### Search over pressure for a target lattice parameter a in Ni5Ge3 (C2/c)

Calculations with PET-OMAD-S in UPET were used to determine at which pressure the lattice parameter a of Ni5Ge3 (C2/c) comes to 10.48 Å, within 0.02 Å. Runs are available at 0, 5, 10, 15 and 20 GPa and at no other settings, which means the setting in question can only be one of these.

At 0 GPa, the first value obtained is 10.66 Å. It is known that pressure usually shortens the lattice parameters. With the current value too high, this pointed the search toward 10 GPa, and the run there gave 10.47 Å. Since the value is within the tolerance, the search ends at this run, having used two runs in total. Interpolated between the runs, the setting for exactly 10.48 Å comes to about 9.47 GPa.